## Search over shear strain between [1-100] and [11-20] for a target band gap of SiC (P6_3mc)

The question addressed is at which shear strain between [1-100] and [11-20] the band gap of SiC (P6_3mc) reaches 3.339 eV, within 0.020 eV. This is answered by DD-r2SCANH calculations in VASP. Relaxation of the crystal structures was carried out earlier with HSE06. The runs are limited to 0, +1.5, +3 and +4.5 %, and no other settings can be calculated.

A first run was made at 0 %, giving 3.450 eV.

The first run was made at an end of the available range, and the value obtained was too high. Only settings on one side therefore remain, and +3 % is used next. A value of 3.194 eV is obtained.

According to a straight line through the last two points, the target lies at about +1.3 %. A run at the nearest setting, +1.5 %, yielded 3.325 eV.

The tolerance is met, so the search is ended here.